Choice of biaxial strain in the (001) plane for a target density in SiGe2SnO8 (C2/m)

This entry determines, by rigid-ion Morse calculations in LAMMPS, the biaxial strain in the (001) plane at which SiGe2SnO8 (C2/m) attains a density of 5.881 g/cm³ within 0.020 g/cm³. The available settings are limited to -3, -1.5, 0, +1.5 and +3 %. No other settings can be run.

At 0 % the result is 5.975 g/cm³. With the value too high at this point, I use the fact that stretching a crystal usually lowers its density. Accordingly I run +3 % next, which gives 5.783 g/cm³. A straight line through the last two runs reaches the target at about +1.5 %. The nearest setting available is +1.5 %, which gives 5.877 g/cm³. This is within the tolerance, so I stop here.